## Screening of films that contain oxygen by electron affinity

The task is to find a crystal with an electron affinity of 5.2 eV, within 0.1 eV, among 13 films that contain oxygen. Calculations run one by one with LAK in VASP. The input structures had been relaxed with PBE first.

The band gap of each candidate is known from earlier calculations. The table below lists them.

```
candidate       crystal structure                     film  band gap (eV)
Lu2SeO2(0001)                   –  12 Å, Se at the surface           1.52
GdVO4(110)               I4_1/amd                   10.3 Å           3.10
Nb2O5(100)                   C2/m                   19.4 Å           1.90
SrO(001)                rock salt                   15.6 Å           2.75
ZnSnO3(100)                  C2/m                   18.9 Å           1.18
Ag2SO4(001)                  Fddd                    6.1 Å           2.04
NiWO4(001)                   P2/c                    5.0 Å           1.84
Al2O3(10-11)                 R-3c                    4.0 Å           3.92
Na2HgO2(110)                    –   7 Å, Hg at the surface           2.36
SnO2(001)                I4_1/amd                   15.6 Å           0.37
Zr3Hf2O10(100)                  –   9 Å, Hf at the surface           3.59
LiAlO2(001)              P4_12_12                    9.4 Å           4.36
Ag2O(111)                   Pn-3m                   11.1 Å           0.63
```

Earlier results for films that contain oxygen show a trend. Those with a larger band gap mostly have a smaller electron affinity. This guides the choice of the next candidate.

The first candidate is SnO2(001). Its electron affinity comes out as 6.3 eV.

The value is too high, so the search moves to a larger band gap. Lu2SeO2(0001) has 1.52 eV, and its result is 4.8 eV.

Linear estimate: band gap about 1.21 eV. Closest left: ZnSnO3(100), at 1.18 eV. Value: 5.2 eV.

Target met by ZnSnO3(100): 5.2 eV. Runs made: three runs.